For WMoO6 (single layer), which strain along a shortest lattice vector under uniaxial stress gives a minimum direct gap of 3.42 eV within 0.01 eV? Calculations with HSE06 in VASP 6.6.1 answer this. All geometries come from a prior relaxation with PBE. We can run at 0, +0.5, +1 and +1.5 % and at no other setting.

First run, at 0 %: 3.55 eV. Too high on the first run, which used an end setting. The remaining settings all lie on one side. Next: +0.5 %. Result: 3.49 eV. A straight line through the last two runs reaches the target at about +1.08 %. The nearest available setting is +1 %. It gives 3.42 eV. That meets the target of 3.42 eV within the tolerance. No further runs are needed.